The question is which strain along [001] under uniaxial stress gives GaAs (zinc blende) a mean nearest-neighbour distance of 2.4510 Å, within 0.0008 Å. It was answered by calculations with PBEsol in VASP. Calculations are available only at the following settings: 0, +1.5, +3 and +4.5 %.

At +3 %, the starting point, the result is 2.4617 Å. The value so far is too high. Since stretching a crystal usually moves its atoms apart, the next setting to try is +1.5 %, which gives 2.4562 Å. A straight line through the last two runs reaches the target at about +0.1 %. The nearest available setting is 0 %, which gives 2.4512 Å. That is close enough to the target of 2.4510 Å, and the search ends.

For reference, here are the runs from this entry in the order in which they were done.

```
strain (%),mean nearest-neighbour distance (Å)
3,2.4617
1.5,2.4562
0,2.4512
```